At which share of Re replaced by V does the lattice parameter a of AlRe3 (Fm-3m) come to 6.0110 Å, within 0.0060 Å? This is answered by PET-OMAD-S calculations carried out in UPET 0.3.1. The settings available for runs are limited to 0, 33.3, 66.7 and 100 %.

The first run, at 0 %, gives 6.1071 Å. A result above the target was obtained at the very first setting, which lay at one end of the range. Only one direction was therefore left open, and 66.7 % was run next, giving 6.0123 Å. The target of 6.0110 Å is thus met within the tolerance, and the search is concluded after two runs.